At which strain along [1-100] under uniaxial stress does the volume per atom of AlN (wurtzite) reach 10.37 Å³, within 0.01 Å³? This was determined by MACE-MPA-0+D3(BJ) calculations in MACE 0.3.16. The available settings are limited to -1.2, 0, +1.2 and +2.4 %.

Starting at 0 %, the calculation returns 10.42 Å³. The result up to this point is too high. Given that stretching a crystal usually gives it more volume, the setting −1.2 % is taken next, and it gives 10.37 Å³. The result is within the tolerance, so no further runs are needed. The search required two runs in total.